To find which of 11 crystals of space group I-4m2 that contain phosphorus has an elastic constant C33 of 80.0 GPa within 2.0 GPa, we run MACE-MPA-0 calculations in MACE 0.3.16, one candidate at a time.

Each candidate's formation energy has been calculated before, and the values are gathered here.

| candidate | formation energy (eV/atom) |
|---|---|
| In3AsP2 | -0.237 |
| Al3As2P | -0.527 |
| GaIn2As2P | -0.266 |
| AlIn2AsP2 | -0.343 |
| Ga5As4P | -0.363 |
| In3Sb2P | -0.128 |
| CaNiAuP2 | -0.546 |
| In5As4P | -0.243 |
| Al5SbAs2P2 | -0.446 |
| YCoCuP2 | -0.801 |
| Al5As4P | -0.510 |

Looking at earlier results for crystals of space group I-4m2 that contain phosphorus, a higher formation energy usually comes with a lower elastic constant C33. The search makes use of this.

We begin with In3Sb2P, whose elastic constant C33 comes out as 60.3 GPa. That is too low, so we turn to a crystal with a lower formation energy: In5As4P, whose formation energy is -0.243 eV/atom. It gives 72.6 GPa. A straight line through the last two results puts the target at a formation energy of about -0.312 eV/atom. Of the remaining candidates, AlIn2AsP2 (-0.343 eV/atom) comes closest, and it gives 100.1 GPa. A linear estimate through the two most recent results gives a formation energy of about -0.270 eV/atom. Of the candidates still available, GaIn2As2P lies nearest at -0.266 eV/atom, and its result is 78.6 GPa. This is the crystal we were looking for, so the search stops here.